Out of 11 crystals that contain tungsten, the goal is one with a formation energy of −0.2325 eV/atom, within 0.0500 eV/atom. Candidates are calculated one after another with r2SCAN in VASP 6.6.1.

The mean nearest-neighbour distance of every candidate is available from previous calculations, listed below.

<table>
<tr><th>candidate</th><th>structure</th><th>mean nearest-neighbour distance (Å)</th></tr>
<tr><td>TiWO4</td><td>Pc</td><td>2.002</td></tr>
<tr><td>W3MoSi6Ge2</td><td>C2/m</td><td>2.603</td></tr>
<tr><td>NbW2Mo3</td><td>C2/m</td><td>2.744</td></tr>
<tr><td>ZrAlWC</td><td>P-3m1</td><td>2.340</td></tr>
<tr><td>Ti2WGe6</td><td>C222</td><td>2.633</td></tr>
<tr><td>TiWGe2</td><td>Pmm2</td><td>2.654</td></tr>
<tr><td>Ta2NbW2C5</td><td>C2/m</td><td>2.179</td></tr>
<tr><td>HfWN</td><td>P31m</td><td>2.134</td></tr>
<tr><td>Nb2W3</td><td>I4/mmm</td><td>2.771</td></tr>
<tr><td>Ti2VWSi4</td><td>Pmmm</td><td>2.515</td></tr>
<tr><td>WSO6</td><td>P4mm</td><td>1.598</td></tr>
</table>

What helps in picking candidates is that, for crystals that contain tungsten, earlier results mostly pair a larger mean nearest-neighbour distance with a higher formation energy.

The calculation for Nb2W3, the first candidate, gives −0.0468 eV/atom.

That is too high, so the next candidate should have a smaller mean nearest-neighbour distance: TiWGe2, with 2.654 Å. It gives −0.0946 eV/atom.

A linear estimate from the last two results suggests a mean nearest-neighbour distance of about 2.316 Å. Among those left, ZrAlWC is closest with 2.340 Å. Its result is −0.3990 eV/atom.

A straight line through the last two results puts the target at a mean nearest-neighbour distance of about 2.512 Å. Of the remaining candidates, Ti2VWSi4 comes nearest (2.515 Å), and it gives −0.3115 eV/atom.

The linear estimate through the last two runs is a mean nearest-neighbour distance near 2.673 Å. The best match left is Ti2WGe6, with 2.633 Å, giving −0.2344 eV/atom.

So this crystal is the one, found after five runs.